This page records a search among 13 crystals that contain carbon for a minimum direct gap of 2.22 eV, within 0.30 eV. Each candidate is calculated in turn with G0W0@PBE in VASP. Prior to these calculations, the structures were relaxed with r2SCAN.

The table below gives the known mean atomic mass of every candidate.

| candidate | structure | mean atomic mass (u) |
|---|---|---|
| CaZnC2O6 | R-3 | 22.5 |
| CO2 | P6_222 | 14.7 |
| CO2 | P3_221 | 14.7 |
| KZnCO3F | P-6m2 | 26.2 |
| Y3CF5 | P-62m | 41.5 |
| NaCSN | R3m | 20.3 |
| CaC2 | I4/mmm | 21.4 |
| KCdCO3F | P-6m2 | 32.9 |
| SiC | zinc blende | 20.0 |
| TiSiC2 | P6_3mc | 25.0 |
| HfSiC2 | P3m1 | 57.6 |
| GeCO4 | F-43m | 24.8 |
| Si5SnC6 | C2 | 27.6 |

Among crystals that contain carbon, a higher mean atomic mass has mostly been found together with a smaller minimum direct gap in earlier results. The choice of the next candidate was guided by this.

For CO2 (P6_222), the first candidate, a minimum direct gap of 9.41 eV is calculated. The result is above the target. Y3CF5, whose mean atomic mass is higher (41.5 u), is calculated next, and 2.37 eV is obtained. This crystal is therefore the one that was sought, and the search ends after two runs.